Calculations with PBEsol in VASP were made to find at which biaxial strain in the (0001) plane the density of AlInP2 (R3m) would come to 3.777 g/cm³, with a tolerance of 0.010 g/cm³. Only the settings -3.6, -2.4, -1.2 and 0 % were open to calculation.

A first run was made at 0 %. It gave 3.708 g/cm³. The current result was too low. As stretching a crystal usually lowers its density, the setting was moved to -1.2 %, where the value came out at 3.771 g/cm³. It fell within the tolerance, so the search stopped at this point.